## Finding the biaxial strain in the (001) plane at which NbW2Mo (Pmmm) reaches a target mean nearest-neighbour distance

The goal is a mean nearest-neighbour distance of 2.73 Å for NbW2Mo (Pmmm), within 0.01 Å, by adjusting the biaxial strain in the (001) plane. The runs below were done with PET-OMat-S in UPET 0.3.1. Of all the settings one might want, only -1.5, -1, -0.5 and 0 % can actually be computed.

At 0 % the result is 2.77 Å. The value so far is too high. Since stretching a crystal usually moves its atoms apart, the next setting to try is −1 %, which gives 2.75 Å. The last step went the right way but not far enough, so the next run is at −1.5 %, further on. It gives 2.73 Å. That falls within the tolerance around the target, which ends the search.